The band gap of crystals of space group P-3m1: picking a crystal that meets a target

Our goal is a crystal with a band gap of 1.94 eV, allowing 0.05 eV either way. There are 8 crystals of space group P-3m1 to choose from, and each calculation, done with GLLB-SC in GPAW 26.7.0, covers one of them. The atomic positions and cell shapes were taken from a relaxation with PBE+D3(BJ). We already know the mean atomic mass of every candidate, as listed below.

| candidate | mean atomic mass (u) |
|---|---|
| HfSnSe4 | 102.18 |
| Mo2SeS3 | 61.18 |
| Hf2TiS6 | 66.36 |
| HfSnS4 | 70.91 |
| MoTeSe | 100.84 |
| PbBi4Te7 | 161.36 |
| ZrSn2S6 | 57.89 |
| HfSnO4 | 60.20 |

For crystals of space group P-3m1, earlier results show the mean atomic mass and the band gap mostly moving in opposite directions, so a higher mean atomic mass suggests a smaller band gap. That guides our choice.

Starting with Hf2TiS6, we get 0.87 eV.

This is too low, so a crystal with a lower mean atomic mass is chosen next: ZrSn2S6, with a mean atomic mass of 57.89 u. It gives 1.91 eV.

So this crystal is the one we were looking for.